Goal: a strain normal to the plane of 0.5 % (tolerance 0.1 %) for SiPbO3 (cubic perovskite), by adjusting the biaxial strain in the (111) plane. Method: PBE in Quantum ESPRESSO. Calculations can be carried out at -1.6, -0.8, +0.8 and +1.6 % and at no other setting.

I began with a run at +1.6 %, which gave −0.5 %.

The last value was too low. Because a crystal that is stretched in a plane usually gets thinner across it, I chose +0.8 % for the next run, and it gave −0.2 %.

The linear estimate from the two latest runs is −1.07 %. Taking the nearest setting, −0.8 %, I obtained 0.2 %.

A straight line through the last two runs reaches the target at about −2.00 %. The nearest available setting is −1.6 %, which gave 0.5 %.

The result lies within the tolerance of the target, so no further runs are needed.